Here it is shown how one of 9 crystals of space group R3m can be found with a maximum atomic spin moment within 0.10 μB of 3.90 μB. Each calculation is made with RPBE in VASP and covers a single candidate. A different method, PBEsol, had been used to relax the crystal structures before these calculations were made.

The density of states near the Fermi level of each candidate is known from earlier calculations and is listed in the following table.

| candidate | DOS within 0.2 eV of the Fermi level (states/eV per atom) |
|---|---|
| Mn2NiAgSb2 | 0.296 |
| Li4In2CoCu | 0.537 |
| Mn2NiAuSb2 | 0.260 |
| Mn2NiCuSb2 | 0.367 |
| FeRuAs2O6 | 0.654 |
| Co3NiCu | 0.909 |
| Mn2NiPdSb2 | 0.265 |
| Li4In2CoAu | 0.539 |
| Ti2O3 | 0.630 |

Among crystals of space group R3m, a higher density of states near the Fermi level has mostly been found together with a smaller maximum atomic spin moment in earlier results. The search is guided by this rule.

The first candidate is Co3NiCu, for which a maximum atomic spin moment of 1.64 μB is obtained.

The value is too low. The next candidate is therefore Ti2O3, whose density of states near the Fermi level of 0.630 states/eV per atom is lower, and 0.73 μB is found for it.

For Ti2O3, the result moved away from the target rather than towards it. It can be seen that density of states near the Fermi level is not the only thing that matters. The search is therefore carried on. A lower density of states near the Fermi level should bring the value up, so Mn2NiPdSb2 is chosen, with 0.265 states/eV per atom. Its result is 3.80 μB.

This crystal is therefore the one that was looked for, and the search is complete.